Matching a target maximum gap near the Fermi level within point defects in crystals that contain bismuth

To find a maximum gap near the Fermi level of 2.34 eV within 0.10 eV among 14 point defects in crystals that contain bismuth, candidates are calculated one at a time with HSE06 in the unnamed code. The table lists the change in volume per atom of each candidate from previous calculations.

```
candidate  crystal structure                      defect  change in volume (%)
Zn2BiSbO6                R-3   F-doped, cell of 30 atoms                 3.235
Bi2O3                   P31c                    6.25% Cd                 1.821
MgBi2O6             P4_2/mnm                    6.25% As                -1.681
Bi2S3O12                C2/c  Sb-doped, cell of 34 atoms                 0.678
SrBi2O6                P-31m  Se-doped, cell of 27 atoms                 4.696
Bi2SeO2               I4/mmm  Fe-doped, cell of 25 atoms                -1.368
LiRuBi2O6             P2_1/c  Sn-doped, cell of 40 atoms                -0.016
BiFeO3                   R3c  Ta-doped, cell of 40 atoms                -0.202
MoBi6O12                 R-3  Ge-doped, cell of 57 atoms                 0.737
Sr2ZnBiP              P2_1/m  Ge-doped, cell of 30 atoms                -1.394
TaBiO4                   P-1  Se-doped, cell of 24 atoms                 5.881
BiSeO                 I4/mmm   P-doped, cell of 30 atoms                -0.485
Ti4Bi2O11               C2/m   S-doped, cell of 34 atoms                 5.337
Pt2Bi2O7               Fd-3m  As-doped, cell of 44 atoms                 0.027
```

The choice uses the trend found earlier for point defects in crystals that contain bismuth: a larger change in volume per atom mostly comes with a larger maximum gap near the Fermi level.

The first candidate, Sn-doped LiRuBi2O6, gives 1.34 eV.

Being too low, the result calls for a larger change in volume per atom. Bi2O3 with 6.25% Cd, with 1.821 %, gives 2.40 eV.

After two runs, Bi2O3 with 6.25% Cd meets the target with 2.40 eV.